We search 15 films that contain zinc for a work function of 4.214 eV, with a tolerance of 0.060 eV. Candidates are calculated one by one using PBEsol in the unnamed code.

For each candidate the mean nearest-neighbour distance is already known from previous calculations, as shown below.

| candidate | crystal structure | film | mean nearest-neighbour distance (Å) |
|---|---|---|---|
| Li3ZnGa2(010) | – | 9 Å, Zn at the surface | 2.624 |
| BaZnPdSb2(110) | P4/nmm | 7.1 Å | 2.832 |
| ZnCuO2(110) | Pmma | 6.0 Å | 1.885 |
| Zn2CdCu2AgPt2(110) | – | 9 Å, Cd at the surface | 2.592 |
| MgZnCuO3(11-20) | P3m1 | 8.0 Å | 1.894 |
| ZnMoN2(11-20) | P6_3/mmc | 7.2 Å | 1.921 |
| MgZnO2(100) | Cmmm | 15.5 Å | 1.922 |
| BaZnGaPt(11-20) | R3m | 4.4 Å | 2.664 |
| ZnAl4Ni(100) | I422 | 12.1 Å | 2.443 |
| Zn3Ga3AgAu2(10-10) | – | 12 Å, Ag at the surface | 2.640 |
| SrZnGaPt(11-20) | R3m | 10.9 Å | 2.654 |
| Th3Zn4Hg2(11-20) | – | 7 Å, Zn at the surface | 2.837 |
| LaMg2Zn2(100) | I4/mmm | 8.6 Å | 2.717 |
| ZnGa2Ni(10-10) | P-3m1 | 6.7 Å | 2.348 |
| Zn2Al21Ag5(11-20) | – | 10 Å, Zn at the surface | 2.719 |

Earlier results for films that contain zinc suggest a rule. Those with a larger mean nearest-neighbour distance mostly show a smaller work function, and this steers the choice. Starting with LaMg2Zn2(100), we get 3.380 eV. We need a higher value and therefore a smaller mean nearest-neighbour distance. The next candidate, ZnGa2Ni(10-10) (2.348 Å), yields 4.250 eV. The result for ZnGa2Ni(10-10) is 4.250 eV. This meets the target, and the search is complete.